At which strain along [100] under uniaxial stress does the minimum direct gap of AlGa2N3 (Immm) reach 1.52 eV? A deviation of 0.01 eV is allowed. The runs use PBEsol in VASP 6.6.1. The settings at which a calculation may be performed are restricted to -3, -2, -1 and 0 %.

The first result is 1.39 eV. It comes from the run at 0 %.

An end setting was tried first, and the value was too low. The remaining settings all lie on one side of it. Next comes -1 %, which gives 1.44 eV.

A linear estimate from the last two runs points to about -2.6 %. The run at -3 % is the nearest possible. Its value is 1.52 eV.

The value is close enough to the target. No further runs are needed.